This section searches for the pressure that gives Y3CF5 (P-62m) a lattice parameter c of 3.40 Å, with a tolerance of 0.01 Å. All runs use PET-OMAD-S, as implemented in UPET 0.3.1. The available settings are limited to 0, 2, 4 and 6 GPa.

The first run, at 0 GPa, gives 3.50 Å. So far the value is too high. The next setting, 4 GPa, is chosen on the side indicated by the fact that pressure usually shortens the lattice parameters, and it gives 3.43 Å. From a linear estimate through the last two points, the target lies at about 5.7 GPa. The run at the nearest available setting, 6 GPa, gives 3.40 Å. The result lies within the tolerance, so the search stops here.